Finding the biaxial strain in the (0001) plane that gives GaInAsP (R3m) a chosen strain normal to the plane

For GaInAsP (R3m), the question is which biaxial strain in the (0001) plane brings the strain normal to the plane to -0.68 %, within 0.07 %. Runs with GFN1-xTB in tblite settle it. Only a discrete set of settings can be examined here, namely -1, -0.5, +0.5 and +1 %.

The first run, at -1 %, gives 0.69 %. It helps here to recall that a crystal that is stretched in a plane usually gets thinner across it. The value obtained so far is too high, so the next run uses +0.5 %, on the side this indicates, and yields -0.34 %. The last two runs, joined by a straight line, point to roughly +1.00 %. At +1 %, the nearest available setting, the result is -0.69 %. This lies within the tolerance of the target, so the search ends after three runs.